### Finding the biaxial strain in the (001) plane that gives ScSbTe2Se (P2_1/m) a chosen minimum direct gap

Our task is to find the biaxial strain in the (001) plane for which the minimum direct gap of ScSbTe2Se (P2_1/m) comes to 0.64 eV, allowing a deviation of 0.01 eV. The calculations are done with PBE+D3(BJ) in VASP. Keep in mind that the search is limited to the settings -4.5, -3, -1.5 and 0 %, because runs can only be carried out at these.

The first run, at −4.5 %, gives 0.61 eV.

We started at the edge of the range of settings. That result was too low, which left only the settings on one side as candidates. Of these, −1.5 % came next, with a result of 0.68 eV.

The last two runs define a straight line, and it meets the target at about −3.2 %. Since −3 % is the nearest setting we can use, we run there and find 0.65 eV.

The value is within the tolerance, which completes the search after three runs.

The next table gathers the runs from this section in the sequence in which they were done.

```
strain (%)  minimum direct gap (eV)
−4.5                           0.61
−1.5                           0.68
−3                             0.65
```